Which of 8 crystals that contain copper has a volume per atom of 13.6 Å³ within 0.4 Å³ is determined by PET-OMAD-S calculations in UPET, one candidate at a time.

For all candidates, the mean atomic mass is known beforehand:

| candidate | mean atomic mass (u) |
|---|---|
| CuSnP2 (I-42d) | 61 |
| ZrTaCu2 (P-6m2) | 100 |
| NbCu3Te4 (I-42m) | 99 |
| SrCaCu2P2 (P-3m1) | 53 |
| Sr2CuWSe6 (Fm-3m) | 90 |
| GaCuSe2 (P-4m2) | 73 |
| TiCoCu2 (P4mm) | 58 |
| CdCu2SnSe4 (I-42m) | 84 |

In crystals that contain copper, earlier results link a higher mean atomic mass mostly to a larger volume per atom. This trend guides which candidate comes next. NbCu3Te4 comes first and gives 26.4 Å³. The result is too high. Next is TiCoCu2, whose mean atomic mass is lower (58 u), giving 12.1 Å³. By a straight line through the two latest results, the target lies near a mean atomic mass of 62 u. CuSnP2, at 61 u, is nearest and gives 20.7 Å³. No untried candidate has a mean atomic mass between 58 u and 61 u, the interval that the results and the search rule give for a target of 13.6 Å³. The search therefore stops here. The nearest value was 12.1 Å³, for TiCoCu2.